Finding the strain along [100] under uniaxial stress at which LiNbGeO5 (Pnma) reaches a wanted volume per atom

Question: for which strain along [100] under uniaxial stress is the volume per atom of LiNbGeO5 (Pnma) equal to 12.602 Å³, within 0.006 Å³? I settle it with calculations at the PBE level in VASP 6.6.1. I can only carry out calculations at -1.5, -1, -0.5 and 0 % and at no other setting.

I start at 0 %, which gives 12.648 Å³. −1 % is the next setting I try, because the value is too high and stretching a crystal usually gives it more volume. It yields 12.586 Å³. Between −1 % and 0 % the result passes the target, so my next run is at −0.5 %. It yields 12.616 Å³. Since −1 % and −0.5 % are adjacent settings whose results straddle the target of 12.602 Å³, and both fall outside the tolerance, no setting succeeds. I report −0.5 % as the closest, with 12.616 Å³, and an interpolated estimate of about −0.73 %.